The question is which of 9 crystals of space group P2/m reaches a bulk modulus of 64.68 GPa, with a tolerance of 2.00 GPa. MACE-MPA-0+D3(BJ) calculations in MACE test one candidate at a time.

Earlier calculations supply the mean nearest-neighbour distance for all candidates, which are listed here.

```
candidate,mean nearest-neighbour distance (Å)
ScSbTe3,2.911
Bi4TeSe2S3,2.832
AgSbH4O4,1.253
ZnCdH4O4,1.222
MgZnBr4,2.640
Si3SnO8,1.820
As4Te4SeS,2.777
BaSrBi4O12,2.199
LiInBi4Sb4Te14,3.018
```

Within crystals of space group P2/m, mean nearest-neighbour distance and bulk modulus mostly move in opposite directions in earlier results, with a larger mean nearest-neighbour distance giving a lower bulk modulus. This guides which candidate comes next.

The search starts with LiInBi4Sb4Te14, which gives 38.77 GPa. The value falls short, so the next candidate has a smaller mean nearest-neighbour distance: As4Te4SeS (2.777 Å), giving 24.84 GPa. The result for As4Te4SeS moved away from the target, against the rule of thumb, so mean nearest-neighbour distance is not all that counts. The search goes on. Since the value is too low, MgZnBr4 follows, with its smaller mean nearest-neighbour distance of 2.640 Å. The result is 24.28 GPa. With MgZnBr4, the result moves away from the target despite its mean nearest-neighbour distance. The rule of thumb is only a guide, and the search continues. Since the value is too low, BaSrBi4O12 follows, with its smaller mean nearest-neighbour distance of 2.199 Å. The result is 64.33 GPa. This crystal is the one that was looked for, so the search ends here.